Which of 9 crystals of three elements has a volume per atom of 15.7 Å³, within 0.7 Å³? The candidates are calculated one by one with SOGGA in VASP 6.6.1. The table below lists the candidates together with their mean atomic masses, which are already known.

| candidate | mean atomic mass (u) |
|---|---|
| AgSi2P3 (Cm) | 43 |
| Al4GaCu5 (P4/mmm) | 50 |
| Hg3Se2S (P3m1) | 132 |
| WSi3O8 (Immm) | 33 |
| Sn3Te2Se (P-3m1) | 115 |
| TeSeO6 (R-3) | 38 |
| MgBi2O6 (Cmmm) | 60 |
| VZn2N3 (Cmc2_1) | 37 |
| In2AsP (P4/mmm) | 84 |

The choice is guided by earlier results for crystals of three elements, in which those with a higher mean atomic mass mostly also have a larger volume per atom. For WSi3O8, the first candidate, the calculated volume per atom is 8.7 Å³. This is too low, so a crystal with a higher mean atomic mass is taken next: MgBi2O6, whose mean atomic mass is 60 u. It gives 12.9 Å³. A straight line through the last two results puts the target at a mean atomic mass of about 78 u. Of the remaining candidates, In2AsP comes nearest (84 u), and it gives 21.2 Å³. The search ends here without a match. Taken together with the guiding rule, the results so far place the mean atomic mass of the wanted crystal between 60 u and 84 u, yet none of the untried candidates falls in this interval. The closest result, obtained after three runs, was that of MgBi2O6, at 12.9 Å³.